Searching crystals that contain oxygen for a target refractive index at 589 nm

The question is which of 11 crystals that contain oxygen has a refractive index at 589 nm of 1.584 within 0.020. To answer it, we calculate the refractive index at 589 nm with r2SCAN+rVV10 in VASP, taking the candidates one by one.

Earlier calculations provide the minimum direct gap for each of the candidates, and we collect these values in the table that follows.

```
candidate,minimum direct gap (eV)
GePb5O8 (P-1),2.7
Mg2ZnGe3O6 (Pm),2.0
PdGeO3 (C2/m),1.1
SiPb5O8 (P-1),2.7
CO2 (Cmce),7.8
Sc2Ge2O5 (P-3m1),1.1
PbO (Pbcm),2.7
Mg2ZnSn3O6 (Pm),1.6
Lu2Ge2O5 (P-3m1),1.0
In2Ge2O5 (P-3m1),0.6
SnPb5O8 (P-1),3.0
```

Within crystals that contain oxygen, earlier results show that a lower refractive index at 589 nm is mostly found together with a larger minimum direct gap, and we let this guide the choice.

Beginning with SnPb5O8, we find a refractive index at 589 nm of 2.536. This is too high, so a crystal with a larger minimum direct gap is chosen next: CO2, with a minimum direct gap of 7.8 eV. It gives 1.573. This crystal thus meets the target of 1.584 within the tolerance, and the search is complete after two runs.